# A target elastic constant C11 among crystals that contain carbon

The aim is to find, among 12 crystals that contain carbon, one with an elastic constant C11 of 193 GPa, within 10 GPa. Candidates are calculated one by one with SevenNet-l3i5 in SevenNet.

From earlier calculations, the volume per atom is known for every candidate:

| candidate | structure | volume per atom (Å³) |
|---|---|---|
| GeCO4 | I-4 | 11.4 |
| Si4SnC5 | P3m1 | 11.6 |
| Hf3W3Si2C4 | P3m1 | 13.4 |
| Hf3TiC4 | R-3m | 12.0 |
| Zr5Al2C3 | R-3m | 16.7 |
| SiSnC2 | P6_3mc | 13.2 |
| HfNbCN | P3m1 | 11.7 |
| Si3Sn4C | P3m1 | 25.0 |
| HfW2C3 | P-3m1 | 11.1 |
| ZrSi4C5 | I-4 | 11.3 |
| NbVC2 | P-6m2 | 12.3 |
| MgTaInC | P-6m2 | 16.8 |

In earlier results for crystals that contain carbon, volume per atom and elastic constant C11 mostly move in opposite directions. A candidate with a larger volume per atom is therefore expected to have a lower elastic constant C11. The first candidate is Zr5Al2C3, with an elastic constant C11 of 237 GPa. That is too high, so the next candidate has a larger volume per atom: MgTaInC, at 16.8 Å³. It gives 197 GPa. This is the crystal that was looked for, so the search ends.